Calculations with PBEsol, performed in VASP, are used to locate the strain along [100] under uniaxial stress at which Ga2In2AsP3 (Pmm2) has a band gap of 0.463 eV, within 0.005 eV. Calculations are available only at the following settings: -2, -1, 0, +1 and +2 %.

An initial run is made at 0 %, and it gives 0.530 eV.

The value exceeds the target. Since one point alone gives no direction, a further run follows at +1 %, yielding 0.551 eV.

A straight line through the last two runs reaches the target at about −3.2 %. The nearest available setting is −2 %, which gives 0.462 eV.

The result falls within the tolerance, which concludes the search.